**Finding the share of Ge replaced by Si that gives GeS2 (P4_2/nmc) a chosen mean nearest-neighbour distance**

At which share of Ge replaced by Si does the mean nearest-neighbour distance of GeS2 (P4_2/nmc) reach 2.151 Å within 0.002 Å? Determined by calculations with r2SCAN+D3(BJ) in the unnamed plane-wave code. Calculations can be run at 0, 25, 50, 75 and 100 % and at no other settings.

At 50 % the value is 2.158 Å. Too high. One run does not show which way to go, so a second run at 25 %: 2.196 Å. Wrong way. Run at 75 % on the opposite side gives 2.152 Å. The search is complete after three runs, as this result lies within tolerance.